**Setting the uniaxial stress of MgZn3O4 (Pm) through the strain along [001] under uniaxial stress**

At which strain along [001] under uniaxial stress does the uniaxial stress of MgZn3O4 (Pm) reach -1.6 GPa, within 0.2 GPa? PBEsol calculations in SIESTA answer this. Calculations are available only at the following settings: -1.5, -0.75, +0.75 and +1.5 %.

Starting at -0.75 %, the value comes out as -0.8 GPa.

The result is too high, and because more stretching needs more tensile stress, the next setting is -1.5 %. It yields -1.6 GPa. The result meets the target of -1.6 GPa within the tolerance, so no further run is needed. The search took two runs.